Goal: the share of In replaced by Al that brings the density of InSe (R3m) to 4.685 g/cm³, within 0.100 g/cm³. Each run is a calculation with LDA in SIESTA. For reference, the settings that can be run are 0, 25, 50, 75 and 100 %. Values in between cannot be computed directly.

I start at 100 %, which gives 3.611 g/cm³. The value from the first run, taken at an end of the range, was too low. The settings left to try all lie on the same side of it. Of these, 75 % is next, with a result of 4.194 g/cm³. A linear estimate from the last two points puts the target near 54 %. I run at 50 %, the closest setting, and get 4.735 g/cm³. The run at 50 %, with 4.735 g/cm³, meets the target. Three runs were needed.

Below is the full list of these runs, in the order in which they were run.

```
share replaced (%)	density (g/cm³)
100	3.611
75	4.194
50	4.735
```